The task for Si4SnC5 (R3m) is to find the pressure that brings its mean nearest-neighbour distance to 1.867 Å, within 0.002 Å, using r2SCAN calculations in the unnamed code. We can run at 0, 3, 6, 9 and 12 GPa, with nothing in between.

Starting point 0 GPa yields 1.899 Å. With the value too high and the fact that pressure usually brings the atoms closer together, 6 GPa is the next setting to run. It yields 1.883 Å.

Fitting a straight line to the last pair of runs points to about 12.0 GPa. At 12 GPa, the nearest setting on offer, the result is 1.868 Å. This meets the tolerance. Search finished.